### Share of O replaced by N and the lattice parameter a of NbVO5 (Cc)

Problem: determine the share of O replaced by N that gives NbVO5 (Cc) a lattice parameter a of 12.596 Å ± 0.004 Å. Method: PET-OMat-S, as run in UPET. The setting can take only the values 0, 3.33, 5 and 10 %, and each run uses one of these.

We begin at 0 %, which yields 12.562 Å.
An extreme setting was used first, and the value it produced is below the target. Because no setting lies further out, the search proceeds inward to 3.33 %, which gives 12.587 Å.
From a linear estimate based on the last two runs, the target should be reached at roughly 4.5 %. The nearest available setting is 5 %, so the next run is made there. It gives 12.599 Å.
The result lies within the tolerance of the target value, and the search stops after three runs.